The question: which of 11 crystals that contain tin has a band gap of 1.148 eV, within 0.060 eV? The band gap is calculated with optB88-vdW in SIESTA, for one candidate at a time. Earlier calculations give the mean nearest-neighbour distance of each candidate. They are listed below.

```
candidate	mean nearest-neighbour distance (Å)
Sr2TaSnO6 (P4/mmm)	2.196
Cd4SiSnO8 (P2/m)	2.070
GeSn4C3 (P3m1)	2.293
ZrSnCl6 (P-31m)	2.544
ZrHfSn2O6 (Pmm2)	2.123
HfSnS4 (P2/m)	2.579
Cd2SnO4 (Pbam)	2.177
Cd2SnPbP4 (I-4)	2.597
Si3SnC4 (P3m1)	1.930
CaMg5GeSnO2 (Amm2)	2.346
SnO2 (Pbcn)	2.083
```

For crystals that contain tin, earlier results link mean nearest-neighbour distance and band gap. Where the mean nearest-neighbour distance is larger, the band gap is mostly smaller. That steers the search. We begin with GeSn4C3. It gives 0.000 eV. The result is below the target. We move to Si3SnC4, with a smaller mean nearest-neighbour distance of 1.930 Å. Its result is 1.150 eV. That is the crystal we wanted. It took two runs.